# Matching the mean nearest-neighbour distance of ScNbAs2 (P-6m2) to a target value through the pressure

Calculations with SevenNet-0+D3(BJ) in SevenNet are used to find the pressure at which ScNbAs2 (P-6m2) has a mean nearest-neighbour distance of 2.6244 Å, to within 0.0040 Å. Calculations are available for 0, 2.5, 5, 7.5 and 10 GPa only.

Starting at 5 GPa, a value of 2.5867 Å is obtained.

The result is too low, and pressure usually brings the atoms closer together. The next setting is therefore 2.5 GPa, for which 2.6054 Å is obtained.

Linear estimation from the last two results gives about 0.0 GPa. At 0 GPa, the nearest setting available, 2.6245 Å is obtained.

This result lies within the tolerance, so no further runs are made.